**A wanted Debye temperature among crystals that contain boron**

Question: which of 8 crystals that contain boron reaches a Debye temperature of 1240 K, within 10 K? I answer it one calculation at a time, with PBEsol in VASP 6.6.1.

Earlier calculations give the volume per atom of each candidate:

| candidate | volume per atom (Å³) |
|---|---|
| Ta3NbB4 (Pm-3m) | 11.897 |
| WMoB (P3m1) | 12.703 |
| LiSnBO4 (I-4) | 11.134 |
| B2SbAs (R3m) | 15.793 |
| VWB4 (Pmma) | 8.226 |
| Be2B (antifluorite) | 7.885 |
| AlBSbAs (R3m) | 20.609 |
| In2BSb2As (I-4m2) | 26.434 |

For crystals that contain boron, I know from earlier results that the Debye temperature is mostly lower when the volume per atom is larger. I pick candidates accordingly.

Starting with AlBSbAs: 405 K. Below target. The next choice is Be2B, with a smaller volume per atom of 7.885 Å³, giving 1238 K. This is the crystal I was looking for.